Which of the crystals of space group P3m1 that contain ruthenium meets a c-axis product of resistivity and mean free path target

The search covers 14 crystals of space group P3m1 that contain ruthenium. Sought: a c-axis product of resistivity and mean free path of 23.62 ×10⁻¹⁶ Ω m² within 0.60 ×10⁻¹⁶ Ω m², calculated with PBEsol in the unnamed plane-wave code, one candidate per run.

Candidates and their volume per atom from prior calculations:

\begin{tabular}{lr}
\hline
candidate & volume per atom (Å³) \\
\hline
Ru2SiGe3 & 16.489 \\
AgRhRu2 & 14.185 \\
NiCuRu & 11.898 \\
Al3NiIrRu & 12.787 \\
HfRuN & 13.131 \\
Ti2AlRu & 15.415 \\
CuAgRu & 13.848 \\
CuAg2Ru & 14.520 \\
AgIrRuMo & 14.762 \\
RhRu & 13.441 \\
ZrHfRuN3 & 10.782 \\
Al3NiCuRu & 12.625 \\
AlRu & 14.142 \\
CuPtIrRu & 13.664 \\
\hline
\end{tabular}

Among crystals of space group P3m1 that contain ruthenium, those with a larger volume per atom have mostly had a larger c-axis product of resistivity and mean free path in earlier results. The choice follows this trend. Starting with ZrHfRuN3, the c-axis product of resistivity and mean free path comes out as 10.10 ×10⁻¹⁶ Ω m². Since the value is below the target, AlRu follows, with its larger volume per atom of 14.142 Å³. It gives 23.57 ×10⁻¹⁶ Ω m². That matches the target within tolerance. The search ends with this crystal.